We screened 11 crystals of space group P31m for a band gap of 1.44 eV, within 0.08 eV, by calculating one candidate at a time with HSE06@PBE in GPAW 26.7.0. All calculations used structures previously relaxed with PBEsol. Each candidate is listed below together with its known mean atomic mass.

```
candidate,mean atomic mass (u)
Al5GaAs6,55
Cd3SeS2,80
Na6S5O,26
Al5GaSb6,78
Zn5CdTe3Se3,88
Al5GaP6,33
Al9GaIn2N12,30
Mg3Zn3Cd4Hg2S12,63
Al5GaP2N4,27
AlIn5N6,57
Al5GaN6,24
```

Earlier results for crystals of space group P31m showed that those with a higher mean atomic mass mostly had a smaller band gap. This trend guided the choice of candidates.

The first candidate was Mg3Zn3Cd4Hg2S12, with a calculated band gap of 2.34 eV.

The result exceeded the target, so a candidate with a higher mean atomic mass was calculated next. For Cd3SeS2, with 80 u, the result was 1.80 eV.

This result was too high, so a crystal with a higher mean atomic mass was taken next: Zn5CdTe3Se3, with 88 u, gave 1.48 eV.

The result met the target of 1.44 eV within the tolerance, and this crystal was taken as the one sought.